Setting the density of PbS (rock salt) by varying the biaxial strain in the (110) plane

Using r2SCAN in GPAW, we search for the biaxial strain in the (110) plane at which the density of PbS (rock salt) equals 7.431 g/cm³, give or take 0.007 g/cm³. Calculations are available only at -0.5, 0, +0.5 and +1 %, so the answer has to be one of these settings.

A first calculation at 0 % yields 7.479 g/cm³.

Because stretching a crystal usually lowers its density and the current value is too high, the search moves to +0.5 %. The result there is 7.433 g/cm³. That is close enough to 7.431 g/cm³, and the search stops after two runs.